Here the question is at what strain along [0001] under uniaxial stress the minimum direct gap of NaS (P6_3/mmc) comes to 2.89 eV within 0.01 eV, and it is answered by G0W0@PBE calculations run in VASP 6.6.1. Prior to computing the properties, each structure was relaxed with PBE. Runs are restricted to -1, -0.5, 0, +0.5 and +1 %.

At 0 %, the initial value is 2.87 eV. This is below the target, and since a single run does not show which direction to take, a second run follows at +1 %, giving 2.83 eV. The linear estimate based on the last two runs is about -0.50 %. Running at the nearest available setting, -0.5 %, yields 2.89 eV. With this value inside the tolerance, the search is complete.